**Adjusting strain along [0001] under uniaxial stress to obtain a given minimum direct gap for La2LuY3O9 (P3m1)**

I want to find the strain along [0001] under uniaxial stress at which La2LuY3O9 (P3m1) has a minimum direct gap of 3.93 eV, within 0.01 eV. For this, I run PBEsol calculations in GPAW 26.7.0. My calculations are restricted to the settings -3.6, -2.4, -1.2 and 0 %, so I cannot evaluate any value in between.

I begin with a run at 0 % and obtain 3.96 eV.

−1.2 % is my second choice: the first run sat at one end of the available settings and returned a value that was too high, so the remaining options all lie on one side. The run with −1.2 % gives 3.93 eV.

That meets the target of 3.93 eV within the tolerance, and the search ends after two runs.